The goal is a density of states near the Fermi level of 1.094 states/eV per atom for Ti (hcp), within 0.006 states/eV per atom. The setting varied is the strain along [11-20] under uniaxial stress. Calculations use PBE in SIESTA. PBEsol was used for an earlier relaxation of the crystal structures. The available settings are limited to 0, +1.5, +3 and +4.5 %.

The first run is at 0 %. It gives 1.036 states/eV per atom. With +3 %, the second run gives 1.096 states/eV per atom. It is chosen because the first run, made at the end of the range, gave a value that is too low. Only one side of the range was left to search. The result is close enough to the target. The search finishes after two runs. An interpolation between the runs puts the exact value of 1.094 states/eV per atom at about +2.90 %.